### Screening crystals that contain selenium for a target transverse speed of sound

We search 10 crystals that contain selenium for a crystal with a transverse speed of sound of 2.59 km/s, accepting deviations up to 0.03 km/s. Each candidate is calculated separately with MACE-MPA-0+D3(BJ) in MACE 0.3.16.

The starting point is the volume per atom of the candidates, taken from earlier calculations and given in the following table.

```
candidate	structure	volume per atom (Å³)
Na4TiZn2SnSe6S2	Cm	24.14
Zn2Cd2TeSe2S	P3m1	26.29
MgCd3Se2S2	Cmm2	26.32
LiInSe2	P-4m2	25.43
Y2Cu2SeSO2	Imma	15.44
Zn3SeS2	C222	18.66
HgCdSe2	Cm	29.34
In2CdSe3S	P1	27.93
Y4Cu4Se3SO4	I4mm	15.77
MgSe	wurtzite	26.09
```

Since earlier results for crystals that contain selenium show a lower transverse speed of sound mostly accompanying a larger volume per atom, this relation serves as a guide in the search.

As the first candidate we take In2CdSe3S. Its transverse speed of sound comes out at 1.68 km/s. To raise the value toward the target, a crystal with a smaller volume per atom is chosen next: Zn3SeS2, at 18.66 Å³, which gives 2.60 km/s. This lies within the tolerance around the target of 2.59 km/s, so this crystal is the one sought, found after two runs.